Finding the share of Ga replaced by Al that gives GaN (wurtzite) a chosen volume per atom

In this part I wanted to find out at which share of Ga replaced by Al the volume per atom of GaN (wurtzite) reaches 10.34 Å³, within 0.07 Å³. To answer this I ran calculations with PBEsol+D3(BJ) in GPAW 26.7.0. My calculations are limited to the settings 0, 33.3, 66.7, 83.3 and 100 %.

I started at 33.3 % and got 11.21 Å³. The first result was too high. To see which direction would bring it down, I also calculated at 0 % and got 11.66 Å³. From a linear estimate based on the last two runs, the target should be at about 98 %. I ran the closest available setting, 100 %, and got 10.36 Å³. That is close enough to the target of 10.34 Å³, and the search ended after three runs.